Among 12 crystals of four elements, the task is to find a crystal whose minimum direct gap is 0.55 eV to within 0.05 eV. The minimum direct gap is calculated with r2SCAN+D3(BJ), in VASP 6.6.1, candidate by candidate.

Listed below is the mean atomic mass of each candidate, known beforehand.

| candidate | mean atomic mass (u) |
|---|---|
| Bi2Sb4Te3Se6 (C2/m) | 117 |
| Ag2HgSiTe4 (I-42m) | 119 |
| Al3InSb2As2 (Amm2) | 74 |
| Bi2Sb2Te5S (Cm) | 133 |
| ZrHf2TiSe8 (P2) | 94 |
| Al2Ga2Se3S (P3m1) | 58 |
| AlGa2BAs4 (Pmm2) | 60 |
| Ga2In2AsP3 (Pm) | 67 |
| In8TeSe4S3 (P3m1) | 91 |
| Zr2HfSe3S3 (P3m1) | 77 |
| GaIn3Se3S (P3m1) | 85 |
| Ga4TeSeS2 (P3m1) | 69 |

The choice is guided by earlier results for crystals of four elements: where the mean atomic mass is higher, the minimum direct gap is mostly smaller.

First comes AlGa2BAs4. Its minimum direct gap is 1.25 eV. That is too high. The next candidate has a higher mean atomic mass: In8TeSe4S3 (91 u), which gives 0.58 eV. The search ends with this crystal, which meets the target after two runs.